Calculations with HSE06 in VASP 6.6.1 determine the ionisation energy of 12 films with (001) faces, one at a time, until one comes to 5.041 eV, within 0.100 eV. All calculations use crystal structures relaxed previously with r2SCAN. The table lists the band gap of each candidate from earlier calculations.

```
candidate,crystal structure,film,band gap (eV)
ThGeO4(001),I4_1/a,5.7 Å,5.4
CdO(001),rock salt,11.8 Å,1.0
SiSn(001),Pmma,"18.3 Å, H-capped",0.7
KTcO4(001),I4_1/a,6.3 Å,4.9
CaC2(001),I4/mmm,15.8 Å,2.9
NaSb(001),P2_1/c,16.4 Å,1.3
NaI(001),rock salt,12.8 Å,4.8
Rb2CuBr2Cl2(001),Cmce,10.7 Å,2.2
Cu2S(001),P4_32_12,13.0 Å,2.1
PbO2(001),rutile,5.1 Å,1.5
YWN3(001),C2/c,11.6 Å,2.6
InAs(001),Pa-3,11.1 Å,0.9
```

For films with (001) faces, earlier results link the band gap to the ionisation energy: where the band gap is larger, the ionisation energy is mostly higher. The choice of candidates follows this.

For Rb2CuBr2Cl2(001), the first candidate, the ionisation energy comes out as 7.180 eV. Since the value is above the target, SiSn(001) is chosen for its smaller band gap of 0.7 eV. Its result is 4.521 eV. A linear estimate from the last two results gives a band gap of about 1.0 eV. Of the remaining candidates, CdO(001) (1.0 eV) is closest. It yields 5.692 eV. A straight line through the last two results puts the target at a band gap of about 0.8 eV. InAs(001) comes nearest among those left, at 0.9 eV, and gives 5.107 eV. The search ends with InAs(001): its value of 5.107 eV meets the target after four runs.